Among 8 crystals of space group P3m1, we look for a mean nearest-neighbour distance of 2.87 Å, allowing 0.02 Å. Candidates are calculated one after another with rev-vdW-DF2 in VASP 6.6.1.

We list the known mean atomic mass for each candidate here.

<table>
<tr><th>candidate</th><th>mean atomic mass (u)</th></tr>
<tr><td>In2Hg3S6</td><td>93</td></tr>
<tr><td>Pt3ReSe7S</td><td>113</td></tr>
<tr><td>Ge2PbC</td><td>91</td></tr>
<tr><td>CdHgS2</td><td>94</td></tr>
<tr><td>WSnTe4</td><td>135</td></tr>
<tr><td>NbRe3Se3S5</td><td>87</td></tr>
<tr><td>SiBiI</td><td>121</td></tr>
<tr><td>GaInGe2S5</td><td>54</td></tr>
</table>

Earlier results for crystals of space group P3m1 show that those with a higher mean atomic mass mostly have a larger mean nearest-neighbour distance, which guides our choice among them.

Starting with In2Hg3S6, we obtain a mean nearest-neighbour distance of 2.54 Å. The value is too low, and WSnTe4, having a higher mean atomic mass of 135 u, is therefore examined. It gives 2.88 Å. The search ends here, since this crystal is the one that matches 2.87 Å.